Calculations with PET-MAD-S 1.6 in UPET were used to determine the biaxial strain in the (010) plane at which the strain normal to the plane of Na2SiO3 (Cmc2_1) reaches 1.6 %, within 0.2 %. No settings other than -2.4, -1.2, +1.2 and +2.4 % were considered in the calculations.

The first run, at -1.2 %, gives 1.0 %. The next run used -2.4 %, which gave 2.0 %. This setting was chosen on the side indicated by physics, since a crystal that is stretched in a plane usually gets thinner across it and the preceding value was too low. Between the neighbouring settings -2.4 % and -1.2 % the result passes through the target 1.6 %, but neither setting gives a value within the tolerance. A straight line through the two results meets the target at about -1.9 %. The closer setting is -2.4 %, with 2.0 %.